The biaxial strain in the (001) plane is varied for ZrTiPd2Si4 (Pm). The aim is a strain normal to the plane of 2.269 %, with a tolerance of 0.200 %. VASP 6.6.1 computes each run with PBEsol. We can run the calculation at -1.5, -0.75, +0.75 and +1.5 %, and at no other setting.

First run: at +0.75 %, the value is -1.108 %. The value so far is too low. We know that a crystal that is stretched in a plane usually gets thinner across it. The next setting is therefore -0.75 %. It gives 1.152 %. A linear estimate puts the target at about -1.49 %. The closest setting we can use is -1.5 %. This yields 2.367 %. The result is close enough to 2.269 %. No further run is needed.

The next table gives each run from this solution in sequence.

```
strain (%)  normal strain (%)
0.75                   -1.108
-0.75                   1.152
-1.5                    2.367
```